### A screen of crystals that contain potassium for a chosen Fermi velocity

Among 12 crystals that contain potassium, the workflow searches for one with a Fermi velocity of 7.9 ×10⁵ m/s within 0.3 ×10⁵ m/s. The Fermi velocity is obtained from PBEsol calculations in SIESTA 5.4.2, one candidate at a time.

Each candidate's mean atomic mass is already known. The table below lists these values.

```json
[
  {"candidate": "KO2", "structure": "I4/mmm", "mean atomic mass (u)": 24},
  {"candidate": "KTiS2", "structure": "R-3m", "mean atomic mass (u)": 38},
  {"candidate": "KN2", "structure": "I4/mmm", "mean atomic mass (u)": 22},
  {"candidate": "KTiPCl", "structure": "R3m", "mean atomic mass (u)": 38},
  {"candidate": "KGaSeO", "structure": "Pmm2", "mean atomic mass (u)": 51},
  {"candidate": "KS", "structure": "P6_3/mmc", "mean atomic mass (u)": 36},
  {"candidate": "KS", "structure": "rock salt", "mean atomic mass (u)": 36},
  {"candidate": "KC2", "structure": "I4/mmm", "mean atomic mass (u)": 21},
  {"candidate": "KGaHg2", "structure": "F-43m", "mean atomic mass (u)": 128},
  {"candidate": "KVSeO", "structure": "Pmm2", "mean atomic mass (u)": 46},
  {"candidate": "KS", "structure": "NiAs type", "mean atomic mass (u)": 36},
  {"candidate": "KMg2Ga", "structure": "F-43m", "mean atomic mass (u)": 39}
]
```

In earlier results for crystals that contain potassium, the Fermi velocity mostly rises with the mean atomic mass, so that a higher mean atomic mass goes with a higher Fermi velocity. The candidates are chosen accordingly.

The search begins with KS (rock salt), which gives 1.2 ×10⁵ m/s.

The result is below the target. The search therefore moves to a crystal with a higher mean atomic mass, KGaHg2 (128 u), which gives 9.1 ×10⁵ m/s.

Since the value is too high, a candidate with a lower mean atomic mass is chosen next. This is KGaSeO, whose mean atomic mass is 51 u, and its result is 3.9 ×10⁵ m/s.

The search over three runs did not find the crystal it was looking for. Based on the guiding rule and the values obtained, its mean atomic mass should lie between 51 u and 128 u. No untried candidate falls in this window. The value closest to the aim was 9.1 ×10⁵ m/s, for KGaHg2.